### Setting the density of SnS2 (P6_3mc) by variation of strain along [11-20] under uniaxial stress

The question is at which strain along [11-20] under uniaxial stress the density of SnS2 (P6_3mc) reaches 4.450 g/cm³, within 0.004 g/cm³. Calculations with r2SCAN+D3(BJ) in VASP are used to answer it. The accessible settings are limited to -2, -1, 0, +1 and +2 %, and the answer is therefore confined to these values.

At 0 %, the result was 4.402 g/cm³. It is known that stretching a crystal usually lowers its density. As the present value is too low, the search moved to -2 %, which gave 4.449 g/cm³. This result falls within the accepted tolerance around the target of 4.450 g/cm³. No further setting was tested.